### Protocol: setting the lattice parameter a of GaInN2 (P4/mmm) through the pressure

Target: a lattice parameter a of 3.0571 Å for GaInN2 (P4/mmm), within 0.0040 Å, reached by adjusting the pressure. Method: PBEsol+D3(BJ), in GPAW. Calculations are available only at the following settings: 0, 5, 10 and 20 GPa.

Run 1 is made at 0 GPa. It gives 3.1402 Å. The value so far is too high. Since pressure usually shortens the lattice parameters, the next run moves to 5 GPa, which gives 3.1169 Å. The last two runs, joined by a straight line, point to roughly 17.8 GPa. The closest setting that can be used is 20 GPa, and it yields 3.0596 Å. That is within the tolerance, and no further run is needed.